Among 11 crystals that contain zirconium, one with a minimum direct gap of 0.720 eV, within 0.100 eV, is sought. Each candidate gets a separate PBE+rVV10L calculation in VASP. The crystal structures were relaxed beforehand with PBE. The candidates and their known mean atomic masses:

| candidate | structure | mean atomic mass (u) |
|---|---|---|
| BaCaZr2O6 | Cmmm | 46 |
| ZrTiGe4O12 | C2 | 35 |
| Sr2ZrTiO6 | Amm2 | 41 |
| Ba2ZrPbO6 | Fm-3m | 67 |
| ZrRuN2 | R-3m | 55 |
| ZrZnCu2S4 | I-4 | 51 |
| Zr3SnO8 | I-42m | 43 |
| ZrSiO4 | I4_1/a | 31 |
| Zr3TiO8 | I-42m | 37 |
| SrCaZr2O6 | Pmm2 | 41 |
| BaCaZr2O6 | Amm2 | 46 |

Within crystals that contain zirconium, earlier results indicate that the minimum direct gap is mostly smaller where the mean atomic mass is higher. This guides which candidate comes next.

The first run, on ZrZnCu2S4, yields 1.353 eV. A higher mean atomic mass should lower the result, so ZrRuN2 (55 u) follows and gives 0.706 eV. The target is met by ZrRuN2, at 0.706 eV, after two runs.